The question considered here is at which biaxial strain in the (0001) plane the minimum direct gap of Al5GaAs3P3 (P3m1) reaches 1.63 eV, to within 0.03 eV. It is answered by calculations with LDA in CP2K 2026.2. It should be understood that results can be obtained solely at -2, -1, 0, +1 and +2 %.

Starting at 0 %, one obtains 1.51 eV.

This is too low. Since a single run does not show in which direction to proceed, a second run is made at +1 %. It gives 1.39 eV.

Drawing a straight line through the two most recent results, one expects the target at roughly −1.0 %. At −1 %, the nearest setting to this, the value is 1.62 eV.

It agrees with the target of 1.63 eV within the tolerance, which concludes the search.

The table below records each run in the sequence in which it was performed.

```
strain (%),minimum direct gap (eV)
0,1.51
1,1.39
-1,1.62
```